Selecting from crystals that contain carbon by shear modulus

Which of 12 crystals that contain carbon has a shear modulus of 176.3 GPa, within 5.0 GPa? We calculate the shear modulus one candidate at a time with r2SCAN in the unnamed plane-wave code.

Earlier calculations give the formation energy of each candidate, listed below.

```json
[
  {"candidate": "Zr3CN2", "structure": "I4/mmm", "formation energy (eV/atom)": -1.69},
  {"candidate": "ZrHfC2", "structure": "P4/mmm", "formation energy (eV/atom)": -1.10},
  {"candidate": "ZrV2C3", "structure": "I4/mmm", "formation energy (eV/atom)": -0.55},
  {"candidate": "TiWC2", "structure": "Pmm2", "formation energy (eV/atom)": -0.18},
  {"candidate": "TiNbMoC2", "structure": "R3m", "formation energy (eV/atom)": -0.64},
  {"candidate": "SiC", "structure": "C2/m", "formation energy (eV/atom)": 0.22},
  {"candidate": "GePb4C3", "structure": "P-43m", "formation energy (eV/atom)": 1.23},
  {"candidate": "Nb2WCN2", "structure": "P-6m2", "formation energy (eV/atom)": -0.74},
  {"candidate": "Nb2WCN2", "structure": "P3m1", "formation energy (eV/atom)": -0.89},
  {"candidate": "SnC", "structure": "wurtzite", "formation energy (eV/atom)": 0.69},
  {"candidate": "Ta2Mo2CN", "structure": "I-4m2", "formation energy (eV/atom)": -0.49},
  {"candidate": "Ta3NbC4", "structure": "P4/mmm", "formation energy (eV/atom)": -0.73}
]
```

Earlier results for crystals that contain carbon show that those with a higher formation energy mostly have a lower shear modulus, which guides our choice among them.

We start with TiWC2, which gives 134.5 GPa. Since the value falls short, we try Nb2WCN2 (P-6m2), whose formation energy is lower at −0.74 eV/atom. It gives 198.1 GPa. A straight line through the last two results puts the target at a formation energy of about −0.55 eV/atom. The closest remaining candidate is ZrV2C3 (−0.55 eV/atom), which gives 180.7 GPa. With this result the crystal meets the target of 176.3 GPa, and we stop after three runs.